To find the thickness of a film with (11-20) faces at which KBrO3 (R3m) attains a minimum direct gap of 4.55 eV, within 0.03 eV, we performed a series of WC calculations with GPAW. Prior to these calculations, the crystal structures were relaxed with PBEsol. Since runs are possible only at 5.9, 8.9, 11.8 and 14.8 Å, the answer is restricted to these values.

At 11.8 Å, the initial run gives 4.00 eV. As this falls short of the target and the direction of the dependence was not yet known, we made a second run at 8.9 Å and obtained 4.19 eV. The last step moved the value in the right direction but not far enough, so we continued to 5.9 Å, which gives 4.53 eV. This result, 4.53 eV at 5.9 Å, lies within the tolerance of the target, so the search ends after three runs.